**Finding the share of Sb replaced by As that gives Al3GaSb4 (P-43m) a target Young's modulus**

I look for the share of Sb replaced by As at which the Young's modulus of Al3GaSb4 (P-43m) comes to 105 GPa, within 2 GPa, using r2SCAN in VASP 6.6.1. I could only run the calculations at 0, 25, 50, 75 and 100 %.

The run at 50 % comes first and gives 96 GPa. This is below the target, and one run does not show which way to move. A second run at 100 % gives 114 GPa.

A straight line through the last two runs reaches the target at about 75 %. The nearest available setting is 75 %, which gives 104 GPa. With this, the search is done. The result is within the tolerance, and it took three runs.